The question here is which of 8 antimony-doped crystals that contain tellurium has a substitution energy of 1.28 eV, within 0.06 eV. The substitution energy is calculated one candidate at a time with PET-OMat-S in UPET. The table below lists the change in volume per atom of each candidate, taken from earlier calculations.

```
candidate  crystal structure                                                              defect  change in volume (%)
TaTeF2                P4/mmm                                          Sb-doped, cell of 32 atoms                -0.133
Cs2Na2TeS               P4mm                                          Sb-doped, cell of 24 atoms                 4.494
ZnCdTeSe                 R3m                                          Sb-doped, cell of 28 atoms                 3.497
CdPbTeSe                 R3m  Sb-doped, +3% biaxial strain in the (0001) plane, cell of 28 atoms                 0.846
Zn6TeSeS4               P3m1                                          Sb-doped, cell of 48 atoms                -0.352
MnCd3Te4                Pmm2                                          Sb-doped, cell of 32 atoms                -0.344
CdHg2Te3                P3m1                                          Sb-doped, cell of 24 atoms                -0.268
Zn6TeS5                 P3m1                                          Sb-doped, cell of 36 atoms                 2.850
```

Earlier results for antimony-doped crystals that contain tellurium show that those with a larger change in volume per atom mostly also have a higher substitution energy. This was used to guide the choice of candidates. The first candidate is Sb-doped Zn6TeSeS4, and its substitution energy comes out as 1.13 eV. The value is too low. The next choice is therefore Sb-doped TaTeF2, which has a larger change in volume per atom of -0.133 %, and its result is 0.88 eV. Here the rule of thumb fails, because the result for Sb-doped TaTeF2 moved away from the target. The change in volume per atom alone does not decide the outcome, so the search continues. Since the result is below the target, a crystal with a larger change in volume per atom is chosen next. This is Sb-doped Zn6TeS5, whose change in volume per atom is 2.850 %, and it gives 3.00 eV. A linear estimate points to a change in volume per atom of about 0.430 %. Among the remaining crystals, Sb-doped CdPbTeSe is closest (0.846 %). For it, 1.22 eV is found. This result is close enough to the target of 1.28 eV, so the search ends with this crystal after four runs.